**Finding the share of S replaced by Se that gives SrS (rock salt) a chosen entropy at 298 K**

This search looks for the share of S replaced by Se that gives SrS (rock salt) an entropy at 298 K of 36.07 J/(K·mol of atoms). The tolerance is 0.30 J/(K·mol of atoms). Each run uses PET-OMAD-S in UPET. Settings are fixed in advance. They are 0, 25, 50, 75 and 100 %, and runs are possible at these only.

The search starts at 50 %. The result is 37.97 J/(K·mol of atoms).

That is too high. The direction is not yet known. A second run goes at 100 %. It gives 41.09 J/(K·mol of atoms).

The last two runs suggest, on a straight line, a setting of about 20 %. The nearest available one is 25 %. At 25 %, the value is 36.26 J/(K·mol of atoms).

That is close enough to 36.07 J/(K·mol of atoms). No further runs are needed.